# Density of NiSi2 (fluorite) tuned by pressure

Task: find the pressure at which the density of NiSi2 (fluorite) reached 5.162 g/cm³, within 0.020 g/cm³. Calculations were run with PBEsol in VASP 6.6.1. Runs were possible only at 0, 4, 8, 12 and 16 GPa.

A first calculation at 12 GPa gave 5.201 g/cm³. So far the result was too high. It is known that pressure raises the density. On that basis 8 GPa was chosen next. It gave 5.100 g/cm³. Between the neighbouring settings 8 GPa and 12 GPa the result crossed the target, 5.162 g/cm³, but neither run landed within the tolerance. Best result: 12 GPa, giving 5.201 g/cm³. A straight-line estimate placed the target near 10.5 GPa.